Here the question is which crystal among 11 crystals that contain sodium reaches a band gap of 6.14 eV, within 0.08 eV. We calculate the band gap candidate by candidate with PBE in GPAW. The following table shows the formation energy for each candidate, as obtained in earlier calculations.

| candidate | structure | formation energy (eV/atom) |
|---|---|---|
| Na2WS4 | spinel | -0.80 |
| RbNa3Mg4F12 | Im-3m | -3.18 |
| Na4SeO5 | P-1 | -1.29 |
| Na2OsS4 | P-62m | -0.41 |
| NaMn2InTe4 | I-42m | -0.34 |
| NaLiMn2Se4 | Pm | -0.54 |
| NaInSO | Pmm2 | -1.13 |
| Na7W | Pm-3 | 0.84 |
| NaHgAsS3 | Cc | -0.45 |
| Na2Te | antifluorite | -0.94 |
| NaCa4AsO3 | P-6m2 | -1.86 |

Earlier results for crystals that contain sodium show that those with a higher formation energy mostly have a smaller band gap, and we use this to guide the choice of candidates. The calculation for Na7W, our first candidate, yields 0.00 eV. Too low. A crystal with a lower formation energy should bring us closer, so we try RbNa3Mg4F12 with -3.18 eV/atom, which gives 6.19 eV. With this result the search is over, because this crystal is the one being sought.